### Finding the pressure that gives Pt2Si (P6_3/mmc) a target mean nearest-neighbour distance

Goal of this workflow: a mean nearest-neighbour distance of 2.514 Å (within 0.001 Å) for Pt2Si (P6_3/mmc), reached by adjusting the pressure. Each run is a PET-OMat-S calculation in UPET. Only the following settings are available for runs: 0, 3, 6 and 12 GPa.

To begin, we calculate at 3 GPa. The result is 2.507 Å.
We know that pressure usually brings the atoms closer together. With the current value too low, the workflow steps to 0 GPa and obtains 2.514 Å.
Since the value is within the tolerance, the workflow stops at this point.